**A crystal with the wanted transverse speed of sound among crystals that contain aluminium**

I looked for a transverse speed of sound of 4.9 km/s, within 0.1 km/s, among 11 crystals that contain aluminium. Each candidate was calculated in turn, using r2SCAN in the unnamed code.

Each candidate's mean atomic mass was already available:

```
candidate      structure  mean atomic mass (u)
Y2Sc5AlN8         P4/mmm                    34
Al5Sb4As             I-4                    70
Al2Ga4As3P3           P1                    54
TaAlPt2           P4/mmm                   150
Al3CuP2S2          P-4m2                    34
Al4Co2AgRu        I4/mmm                    54
AlCuPt              P3m1                    95
BaCaAlRuO6         F-43m                    40
AlP          zinc blende                    29
Al2GaInSb4         P-4m2                    91
ScAlSi2O7             C2                    22
```

For crystals that contain aluminium, earlier results show a clear trend. A higher mean atomic mass usually means a lower transverse speed of sound. So I picked candidates with that in mind.

Al2GaInSb4 came first, with a result of 2.5 km/s. The result was below the target. So I went to a lower mean atomic mass and chose ScAlSi2O7 (22 u). That gave 4.9 km/s. That matches 4.9 km/s within the tolerance. This is the one. It took two runs.